The task is to find, among 9 crystals that contain gallium, one with a band gap of 2.2 eV ± 0.1 eV. The candidates are calculated one after another with HSEsol in the unnamed plane-wave code. The crystal structures were relaxed beforehand with PBE. The mean atomic mass of each candidate is known beforehand. The values are:

```
candidate        mean atomic mass (u)
YScAl3GaN6 (C2)                  30.7
Ga2PN (P-4m2)                    46.1
Al3Ga2CuO8 (P1)                  29.4
Sc2AlGaO6 (R3)                   28.3
ScAlGaN3 (C2/c)                  30.6
Ga4AsP3 (Amm2)                   55.8
GaIn2P3 (Cm)                     65.4
Ga2CdSe4 (I-4)                   81.1
AlGa4P5 (I-4m2)                  46.1
```

For crystals that contain gallium, earlier results suggest that a higher mean atomic mass usually comes with a smaller band gap, so the choice follows that trend.

The first candidate is ScAlGaN3. Its band gap comes out as 3.3 eV.

Since the value exceeds the target, we turn to a crystal with a higher mean atomic mass, AlGa4P5 (46.1 u). Its result is 2.2 eV.

With a result this close to 2.2 eV, this crystal is the one looked for, and the search is complete.